Which of 15 crystals that contain cadmium has a volume per atom of 28.6 Å³, within 0.7 Å³? Calculations with PBEsol in VASP, one candidate at a time, can find out. For every candidate, the mean atomic mass is known in advance, as follows.

```
candidate,mean atomic mass (u)
CdHg2S3 (P3m1),101.6
Cd2HgF6 (C2/c),59.9
Zn2CdSeS2 (I-4m2),64.4
CdHg4Se5 (I-4m2),131.0
Cr2CdSiO6 (P-3m1),34.0
TiZnCdPd (Pmm2),83.0
Cd2GePbO6 (R3),60.1
ZrCd3 (I4/mmm),107.1
YCdSn2 (Amm2),109.7
RbCd4As3 (R-3m),95.0
Li2MgCd (F-43m),37.6
Zn6Cd2TeSeS6 (Pm),63.5
CdHg2SnS4 (P4/mmm),95.1
CdPbS2 (P-4m2),95.9
Ba2CdB6O12 (R-3),30.7
```

Previous results offer a hint for crystals that contain cadmium: where the mean atomic mass is higher, the volume per atom is mostly larger too. Starting with CdHg2S3, the calculation gives 25.3 Å³. To bring the value up, a crystal with a higher mean atomic mass is chosen: YCdSn2, at 109.7 u. It gives 26.0 Å³. Below the target, then. Next in line is CdHg4Se5, chosen for its higher mean atomic mass of 131.0 u, and it gives 28.9 Å³. This is the crystal the search was looking for, found after three runs.